Calculations with r2SCAN in the unnamed plane-wave code are performed on one candidate at a time to find which of 13 crystals of three elements has a volume per atom of 12.386 Å³, within 0.400 Å³. The table below lists the known mean atomic mass of each candidate.

| candidate | mean atomic mass (u) |
|---|---|
| Cu3AsSe4 (P-43m) | 72.68 |
| Zr3NbC4 (Pm-3m) | 51.83 |
| MgZnO2 (P4/mmm) | 30.42 |
| PdPt3Se8 (R-3) | 110.29 |
| Ni2SiGe (Pmm2) | 54.53 |
| HfRhP (half-Heusler) | 104.12 |
| Nb2SbC (P6_3/mmc) | 79.90 |
| FeRuS4 (P2/m) | 47.53 |
| HfSnO4 (P4/mmm) | 60.20 |
| CaZn3F8 (Pm-3m) | 32.35 |
| In5AgTe3 (P-62m) | 118.31 |
| Ca3V2O8 (C2/m) | 26.93 |
| Ga3AlN4 (Amm2) | 36.52 |

Earlier results for crystals of three elements show that those with a higher mean atomic mass mostly have a larger volume per atom. This trend was used to guide the choice of candidates.

1. The first crystal examined is CaZn3F8, and its volume per atom is 11.064 Å³.
2. To raise the result, a crystal with a higher mean atomic mass is selected: Ga3AlN4 (36.52 u). Its calculation yields 11.623 Å³.
3. This result is too low, so a crystal with a higher mean atomic mass is taken next: Zr3NbC4, with a mean atomic mass of 51.83 u. It gives 12.554 Å³.

The target of 12.386 Å³ is reached within the tolerance, and the search was completed after three runs with this crystal.